We used UPET with PET-OMat-S to work out which strain along [010] under uniaxial stress gave NaZr2CoF11 (C2/m) a mean nearest-neighbour distance of 2.0667 Å, allowing 0.0004 Å either way. Only the settings -2, -1, 0, +1 and +2 % are admissible for the calculations.

To begin with we ran at 0 %, and the result was 2.0656 Å.

Since stretching a crystal usually moves its atoms apart, and our value was too low, we went to +2 % next. It came out at 2.0677 Å.

A straight line through the last two runs reached the target at about +1.0 %. The nearest setting available was +1 %, and it gave 2.0668 Å.

That was within the tolerance, so we stopped there.